# Search over biaxial strain in the (10-10) plane for the target net spin moment per atom of HfFe6Ge6 (P6/mmm)

The aim here is to find the biaxial strain in the (10-10) plane at which HfFe6Ge6 (P6/mmm) has a net spin moment per atom of 0.58 μB, to within 0.01 μB. The runs were done with AM05 in VASP. Structures were relaxed with PBEsol first, and the properties were then calculated on those fixed structures with a different method. Bear in mind that we can only look at -2.4, -1.6, -0.8 and 0 %, since those are the settings for which runs can be done here.

Starting from 0 %, the first result is 0.60 μB. The first run sat at one end of the available settings and its value came out too high. That leaves only the settings on one side, so the next run uses -1.6 %, which gives 0.55 μB. A straight-line estimate through the last two runs lands at about -0.64 %. Since -0.8 % is the nearest available setting, that was run next, giving 0.58 μB. That is close enough to the target of 0.58 μB, and the search ends.